To find the strain along [001] under uniaxial stress at which Ba2ZrHfO6 (P4/mmm) has a volume per atom of 14.663 Å³ (within 0.010 Å³), I ran PBEsol calculations in VASP 6.6.1. Runs are restricted to the following settings: 0, +0.75, +1.5 and +2.25 %.

The first run is at 0 % and gives 14.530 Å³. So far the value is too low. The next setting follows from the fact that stretching a crystal usually gives it more volume, which points to +1.5 %. Its result is 14.661 Å³. That result is within the tolerance of the target, which ends the search.